### Search over the pressure for a target lattice parameter a of InTe (rock salt)

Using PBE in Quantum ESPRESSO 7.5, we searched for the pressure at which the lattice parameter a of InTe (rock salt) came to 6.0402 Å, within 0.0100 Å. For this question, the available settings were 0, 1.5, 3, 4.5 and 6 GPa, and each run used one of these values.

I started at 4.5 GPa, which gave 6.0922 Å.

At this point the value was too high. From physics, pressure usually shortens the lattice parameters. Following this, 6 GPa was run next and gave 6.0465 Å.

This result was close enough to the target of 6.0402 Å, and the search was stopped after two runs.